We want to find, among 10 films that contain arsenic, a crystal whose ionisation energy is 4.796 eV, allowing 0.020 eV. The ionisation energy is calculated for one candidate after another with HSE06@PBE in GPAW. The geometry of each crystal comes from an earlier relaxation with PBE.

Before choosing, we list the band gap of each candidate, which earlier calculations have already provided.

```
candidate         crystal structure                     film  band gap (eV)
Al3Ga2As3P2(100)               Imm2                    6.0 Å            1.0
Al2GaAsN2(100)                 P2_1                   15.5 Å            2.5
Al4As3P(010)                     Cm                    8.0 Å            1.9
In2AsP(10-10)                     –    8 Å, P at the surface            1.5
Al4GaAsP4(010)                   Cm                    7.9 Å            2.1
BiAsO4(001)                  I4_1/a                    8.9 Å            3.9
Al5GaAs4P2(010)                  Cm                   12.0 Å            1.7
Ga5Sb2As3(110)                    –  10 Å, Sb at the surface            0.9
AlGa3InAs5(010)                  Cm                    6.2 Å            1.0
AlIn2AsP2(100)                 Imm2                    4.2 Å            2.6
```

Among films that contain arsenic, a larger band gap has mostly gone with a higher ionisation energy in earlier results. We use this to decide which candidate to try.

For Al2GaAsN2(100), the first candidate, the ionisation energy is 5.968 eV. We are above the target, so we move to a smaller band gap and take In2AsP(10-10) (1.5 eV). The result is 5.644 eV. That is too high, so we turn to a crystal with a smaller band gap: Ga5Sb2As3(110), whose band gap is 0.9 eV. It gives 4.798 eV. This crystal satisfies the requirement, and we can stop after three runs.